Which of 14 crystals of space group P4mm has a Young's modulus of 102 GPa, within 5 GPa? We calculate the Young's modulus with EAM in LAMMPS, one candidate at a time. For each candidate we already have the volume per atom from previous calculations:

```
candidate,volume per atom (Å³)
Au5Pt3,16.340
CoCu2Pt,12.137
FeCoNiPd,12.151
Co3Cu3Pt2,11.854
Fe3Ni3Pt2,11.645
Ta5Co11,12.673
CoNiPdPt,12.900
Co3Ni4Cu,11.102
Ti7Al4Ag3,17.534
Ti2TaAl11Ni2,16.033
Fe2Ni3Pt3,12.205
Ag3Au2Pd3,16.040
Fe2Co3Ag3,13.719
Ni2PdPt,12.788
```

The choice of candidate is guided by earlier results for crystals of space group P4mm, in which a larger volume per atom mostly came with a lower Young's modulus.

First, we calculate CoNiPdPt. The result is 164 GPa. Since the result is above the target, we look for a larger volume per atom. Ag3Au2Pd3, at 16.040 Å³, gives 103 GPa. With a result this close to 102 GPa, this crystal is the answer, found after two runs.